This section describes a search among 15 crystals that contain oxygen for a volume per atom of 13.7 Å³, within a tolerance of 0.7 Å³. Each candidate was calculated in turn with PBE as implemented in VASP 6.6.1. We list below the mean atomic mass of all candidates, which is known beforehand.

| candidate | mean atomic mass (u) |
|---|---|
| NaHfO (P-6m2) | 72 |
| Sb2Te4O (C2/m) | 110 |
| Al2O (antifluorite) | 23 |
| Y3NbO2 (P-4m2) | 65 |
| In6O (P-3m1) | 101 |
| MnO (zinc blende) | 35 |
| In2O3 (Ia-3) | 56 |
| KHfO2 (P-6m2) | 62 |
| K3OF (Pm-3m) | 30 |
| BaZrO2 (R-3m) | 65 |
| Mg2ZnO3 (I-4m2) | 27 |
| Al2O3 (R32) | 20 |
| YHf2O2 (P-3m1) | 96 |
| HfTeO4 (P6/mmm) | 62 |
| MgZn5O6 (Cmmm) | 37 |

Among crystals that contain oxygen, a higher mean atomic mass mostly goes with a larger volume per atom, according to earlier results. This guides which candidate to try next.

1. The first candidate is MgZn5O6, whose volume per atom comes out as 10.1 Å³.
2. This is below the target, so we turned to In2O3, whose mean atomic mass of 56 u is higher. Its result is 13.6 Å³.

This crystal therefore meets the requirement, and no further candidates need to be calculated.